# Locating the biaxial strain in the (001) plane that yields a desired volume per atom for HfO2 (Pnma)

The aim is a volume per atom of 10.04 Å³ (tolerance 0.03 Å³) for HfO2 (Pnma), to be reached by varying the biaxial strain in the (001) plane. Calculations use HSE06 in the unnamed plane-wave code. The accessible settings are restricted to -2.4, -1.2, 0, +1.2 and +2.4 %.

Starting from 0 %, the calculation gives 9.89 Å³. +1.2 % is chosen next because the value is too low and stretching a crystal usually gives it more volume. This run gives 10.04 Å³. The search is complete after two runs, since this value matches the target within the tolerance.